I wanted to find the thickness of a film with (11-20) faces at which NbN (NiAs type) had a density of states near the Fermi level of 0.532 states/eV per atom, to within 0.020 states/eV per atom, and ran vdW-DF-cx calculations in SIESTA 5.4.2 to find it. The structures were not relaxed in these runs, as that had already been done with PBE. Runs were possible at 4.5, 6, 7.5 and 9 Å and at no other settings.

My first run was at 4.5 Å. It gave 0.785 states/eV per atom.

The result from the first run, made at an end setting, was too high. Because no setting existed past that end, the search could only continue in one direction, and 7.5 Å gave 0.544 states/eV per atom. That was within the tolerance of the target, so the search stopped there.